Which of 10 crystals that contain nitrogen has a band gap of 1.30 eV, within 0.06 eV? Candidates are calculated one after another with PBEsol in ABINIT. Relaxation of the crystal structures had been carried out with PBE in advance.

For each candidate, the known mean atomic mass is given in the following table.

| candidate | structure | mean atomic mass (u) |
|---|---|---|
| Be2InN2Cl | P-6m2 | 32.72 |
| GaInN2 | I-42d | 53.14 |
| Si4GePbN8 | Pm | 36.02 |
| ZrNbN2 | P-6m2 | 53.04 |
| YSc2N3 | I4/mmm | 36.81 |
| ScInN2 | Cm | 46.95 |
| HfVN2 | Pmmn | 64.36 |
| AlIn3N4 | Pm | 53.43 |
| Al3InN4 | P3m1 | 31.47 |
| LuN | rock salt | 94.49 |

The choice is guided by a trend seen in earlier results for crystals that contain nitrogen: as the mean atomic mass rises, the band gap mostly falls.

For LuN, the first candidate, the band gap comes out as 0.00 eV. The result is too low. GaInN2, whose mean atomic mass is lower at 53.14 u, follows and gives 0.25 eV. This is too low, so a crystal with a lower mean atomic mass is taken next: Al3InN4, with 31.47 u. It gives 1.33 eV. The crystal sought is thus identified after three runs.